I search for the pressure that brings the volume per atom of GaIn3As4 (Amm2) to 25.61 Å³ ± 0.20 Å³, calculating with PBE in VASP 6.6.1. The settings I can compute are limited to 0, 2, 4, 6 and 8 GPa.

I start at 2 GPa and obtain 27.15 Å³. So far the result is too high. Because pressure lowers the volume per atom, the next run used 4 GPa. It gives 26.32 Å³. A linear estimate from the two latest runs gives about 5.7 GPa. The closest setting I can use is 6 GPa. It gives 25.60 Å³. It matches the target of 25.61 Å³ within the tolerance. Search complete.